**A search over crystals of space group I-4m2 for a set Debye temperature**

The task is to find, among 12 crystals of space group I-4m2, a crystal whose Debye temperature is 542.7 K. A deviation of 10.0 K is allowed. The calculations use MACE-MPA-0 in MACE, one crystal after another.

The table lists the known mean atomic mass of each candidate.

| candidate | mean atomic mass (u) |
|---|---|
| FeCoPt2 | 126.2 |
| AlIn2As3 | 80.2 |
| LuTaSi2O8 | 45.0 |
| TaInSi2O8 | 40.0 |
| MgZn4S5 | 44.6 |
| Si2Ge | 42.9 |
| TaAlO4 | 45.3 |
| MnCoSb | 78.5 |
| In5As4P | 90.5 |
| In2CuBiSe2 | 110.0 |
| Al3Ga4As6P | 60.0 |
| HfNbSi2O8 | 38.0 |

Among crystals of space group I-4m2, a higher mean atomic mass mostly goes with a lower Debye temperature. This is known from earlier results, and it guides our choice.

1. Start with In2CuBiSe2. Its Debye temperature is 166.6 K.
2. The value is below the target. The next candidate should have a lower mean atomic mass. We take HfNbSi2O8, whose mean atomic mass is 38.0 u. The result is 589.5 K.
3. The last two results define a straight line. On it, the target falls at a mean atomic mass of about 46.0 u. TaAlO4 comes closest, with 45.3 u, and gives 493.3 K.
4. A straight line through the last two results puts the target at a mean atomic mass of about 41.6 u. Of the crystals left, Si2Ge comes nearest, with 42.9 u. It gives 436.3 K.
5. The value for Si2Ge went away from the target. The mean atomic mass is clearly not the only factor. The search continues. We are too low. A crystal with a lower mean atomic mass should help. TaInSi2O8 has 40.0 u and gives 546.5 K.

This crystal is the one we were looking for.